For Ba2TiNbO6 (P4/mmm), we look for the strain along [100] under uniaxial stress at which the transverse strain equals 0.27 % within 0.06 %. Each run uses SevenNet-0 in SevenNet. Our calculations admit no settings other than -2, -1, +1 and +2 %.

We begin at +1 % and obtain −0.27 %. So far the value is too low. Given that a crystal that is stretched in one direction usually shrinks across it, the search turns to −2 %, where the calculation yields 0.57 %.

A straight line through the last two runs reaches the target at about −0.9 %. The nearest available setting is −1 %, and it gives 0.28 %. The result is close enough to the target of 0.27 %, so no further run is needed.